# Selecting one of the crystals of four elements by its minimum direct gap

Among 10 crystals of four elements, I looked for one with a minimum direct gap of 1.08 eV within 0.20 eV, calculating the minimum direct gap with G0W0@PBE in VASP for one candidate at a time. The structures used here had been relaxed with PBEsol in advance.

For all candidates the mean atomic mass is available beforehand. I list it in the following table.

```
candidate     structure  mean atomic mass (u)
BaSrTi2O6           R3m                  41.7
MgPbTeSe           P3m1                 109.5
Y2SiGeO7             Cm                  35.5
YSc2InN4         I4/mmm                  43.7
Ga2SiGeO7            Cm                  32.0
Cs2Ge2Br3Cl3         Cm                  75.7
BaSrTi2O6          P4mm                  41.7
YScSi2O7             C2                  27.5
Li3GaPbTe4        P-43m                  89.8
RbTiCuN2          P-4m2                  45.0
```

Within crystals of four elements, earlier calculations show that the minimum direct gap mostly moves against the mean atomic mass, such that a higher mean atomic mass means a smaller minimum direct gap. The search followed this trend.

The first candidate was Ga2SiGeO7, for which I obtained a minimum direct gap of 5.12 eV. The value exceeds the target. I therefore chose a candidate with a higher mean atomic mass, namely Cs2Ge2Br3Cl3 (75.7 u), and obtained 1.47 eV. A straight line through the last two results puts the target at a mean atomic mass of about 80.4 u. Of the remaining candidates, Li3GaPbTe4 comes closest, at 89.8 u, and it gave 1.09 eV. With 1.09 eV, Li3GaPbTe4 lies within the tolerance of the target. The search took three runs.